To find a crystal with a band gap of 2.369 eV, within 0.060 eV, candidates from a set of 11 crystals of space group P6_3mc are calculated one by one. The calculations use HSE06@PBE in GPAW. The crystal structures had been relaxed with PBE before these calculations were made. Each candidate's mean atomic mass was available from the start and is listed below.

```
candidate  mean atomic mass (u)
MgCd2S3                   57.55
CdS                       72.23
ZnO                       40.69
NbTlC2                    80.33
AlGa2N3                   34.74
ZnCd2Te3                 112.17
NbInC2                    57.94
CdSe                      95.69
Be2HgS3                   52.47
GeSnC2                    53.84
Mg3Te2Se                  67.85
```

Among crystals of space group P6_3mc, earlier results suggest that the band gap mostly falls as the mean atomic mass rises. The search uses this to choose the next candidate.

CdS is calculated first, with a result of 1.939 eV. The last result is too low, so a crystal with a lower mean atomic mass is next: NbInC2, whose mean atomic mass is 57.94 u. It gives 1.226 eV. The result for NbInC2 moved away from the target, against the rule of thumb. So the mean atomic mass is not all that counts, and the search continues. To bring the result up, the search picks a crystal with a lower mean atomic mass: AlGa2N3 (34.74 u). It gives 3.586 eV. A linear estimate from the last two results places the target near a mean atomic mass of 46.70 u. The closest remaining candidate is Be2HgS3, at 52.47 u. It gives 2.003 eV. That is below the target. The next candidate therefore has a lower mean atomic mass: ZnO, at 40.69 u, which gives 2.361 eV. This is the crystal that was looked for, found after five runs.